Finding the share of Ba replaced by Pb at which BaTe (rock salt) reaches a target volume per atom

The volume per atom of BaTe (rock salt) depends on the share of Ba replaced by Pb. Runs with PBEsol in VASP 6.6.1 are used to find where it comes to 35.9 Å³, within 0.4 Å³. Runs can only be done at 0, 25, 50, 75 and 100 %. Nothing in between is available.

The search begins at 0 %, with a result of 41.8 Å³.

With the first run at an extreme setting giving too high a value, there was only one way to go, and 25 % was run next, giving 40.0 Å³.

From a linear estimate through the last two points, the target lies near 82 %. The closest available setting, 75 %, yields 35.7 Å³.

The target of 35.9 Å³ is met within the tolerance, and the search finishes after three runs.